Runs with PBE in VASP are used to find the pressure at which the lattice parameter a of CdPbS2 (P3m1) equals 4.0833 Å within 0.0080 Å. Calculations are available only at the following settings: 0, 1.5, 3 and 4.5 GPa.

The search begins at 0 GPa, with a result of 4.2562 Å. The value so far is too high. Since pressure usually shortens the lattice parameters, the next run moves to 1.5 GPa, which gives 4.1971 Å. The linear estimate from the last two runs is about 4.4 GPa. We take 4.5 GPa, the nearest setting available, and obtain 4.0878 Å. That falls within the tolerance, which ends the search. It took three runs in total.